I search 10 crystals that contain germanium for a minimum direct gap of 3.5 eV, within 0.1 eV. Each candidate gets its own rSCAN calculation in VASP 6.6.1. For the structures, I rely on relaxations done with PBEsol before the present calculations.

For each candidate, the mean atomic mass is already known. The table gives it.

| candidate | structure | mean atomic mass (u) |
|---|---|---|
| GeSnO4 | Cmmm | 43 |
| Si2GeO6 | C2 | 25 |
| SiGe | Pmma | 50 |
| Na2MgGeO4 | C2/m | 26 |
| GeSnTeS | R3m | 88 |
| Cs2Ge2Br3Cl3 | P-4m2 | 76 |
| Hf3Ge3N8 | P-6 | 62 |
| Zr2HfGeO8 | P2/m | 47 |
| Ba4GeTe4Se | R3m | 121 |
| Si2GeSn | R3m | 62 |

The choice follows a trend from earlier results for crystals that contain germanium: a higher mean atomic mass mostly comes with a smaller minimum direct gap.

1. The first candidate is Cs2Ge2Br3Cl3, with a minimum direct gap of 0.7 eV.
2. Too low, so I move to a lower mean atomic mass. Na2MgGeO4 has 26 u and comes out at 3.5 eV.

This meets the target 3.5 eV within the tolerance, and the search ends with this crystal.